Finding the biaxial strain in the (0001) plane at which WMo3SeS7 (P3m1) reaches a chosen band gap

Calculations with r2SCAN+rVV10 in the unnamed plane-wave code are used to find out which biaxial strain in the (0001) plane brings the band gap of WMo3SeS7 (P3m1) to 0.38 eV, to within 0.03 eV. Calculations can only be carried out at the following settings: -1, 0, +1 and +2 %.

At 0 %, the first calculation gives 0.61 eV. So far the value is too high, and one run cannot tell which way to go. The second run, at +2 %, gives 0.20 eV. A straight line through the last two runs reaches the target at about +1.1 %. The nearest setting available is +1 %, which gives 0.39 eV. The result is within the tolerance, so the search is complete after three runs.